Finding the strain along [0001] under uniaxial stress that gives Ti3GeO8 (P312) the mean nearest-neighbour distance I want

To find the strain along [0001] under uniaxial stress at which Ti3GeO8 (P312) has a mean nearest-neighbour distance of 1.766 Å (within 0.001 Å), I ran a series of PBEsol calculations with VASP. The calculations can only be done at -4.5, -3, -1.5 and 0 %, not at values in between.

Starting at -3 %, the calculation yields 1.770 Å. Because stretching a crystal usually moves its atoms apart, a result that is too high points toward -4.5 %. Running that setting gives 1.766 Å. That meets the target within the tolerance, so we can stop here.